Using LDA (VWN) in FLEUR, the effective electron mass of 11 crystals of three elements is calculated one at a time until one comes to 0.124 mₑ, within 0.010 mₑ. Before these calculations, the structures had been relaxed with PBEsol.

Earlier calculations give the minimum direct gap for every candidate, as follows:

```
candidate          minimum direct gap (eV)
Mg3Se2S (P3m1)                       2.448
ScAlO3 (P6_3/mmc)                    3.178
RbBiTe2 (R-3m)                       1.164
Al2CS (P3m1)                         2.239
YAlO3 (P3m1)                         3.062
KYTe2 (R-3m)                         2.035
ZnPbSe2 (P3m1)                       1.255
Al2InN3 (P3m1)                       1.216
ScInN2 (Pm)                          1.512
BaMg2Sb2 (P-3m1)                     1.467
NaLiSe (P4/nmm)                      2.346
```

The choice was guided by earlier results for crystals of three elements, where those with a larger minimum direct gap mostly had a larger effective electron mass.

First came ScAlO3. Its effective electron mass came out at 0.738 mₑ.

The value is too high, so the next choice was RbBiTe2, whose minimum direct gap is smaller at 1.164 eV. It came out at 0.131 mₑ.

Since that is close enough to 0.124 mₑ, this crystal is the one the search was meant to find, and the search ends after two runs.